To find which of 12 crystals of space group R-3m had a minimum direct gap of 2.46 eV (tolerance 0.09 eV), I calculated the minimum direct gap candidate by candidate using GPAW 26.7.0 with PBE0@PBE. The geometries came from an earlier relaxation with PBEsol.

I already had the mean atomic mass for all candidates:

<table>
<tr><th>candidate</th><th>mean atomic mass (u)</th></tr>
<tr><td>RbLaSe2</td><td>95.58</td></tr>
<tr><td>Cs4HgP2</td><td>113.45</td></tr>
<tr><td>Sr2SO</td><td>55.82</td></tr>
<tr><td>ZrHfO4</td><td>55.62</td></tr>
<tr><td>K4BeP2</td><td>32.48</td></tr>
<tr><td>Ba2AsCl</td><td>96.26</td></tr>
<tr><td>CdCN2</td><td>38.11</td></tr>
<tr><td>NaAgBr2</td><td>72.67</td></tr>
<tr><td>YInN2</td><td>57.94</td></tr>
<tr><td>K4SeS</td><td>44.57</td></tr>
<tr><td>MgGeN2</td><td>31.24</td></tr>
<tr><td>LuAgS2</td><td>86.74</td></tr>
</table>

Earlier results for crystals of space group R-3m showed that those with a higher mean atomic mass mostly had a smaller minimum direct gap, so I used that to guide the choice.

My first pick was Sr2SO, with a result of 4.73 eV. Since the value was too high, I went for Cs4HgP2, with a higher mean atomic mass of 113.45 u. It came out at 2.51 eV. With this crystal inside the tolerance, the search was complete after two runs.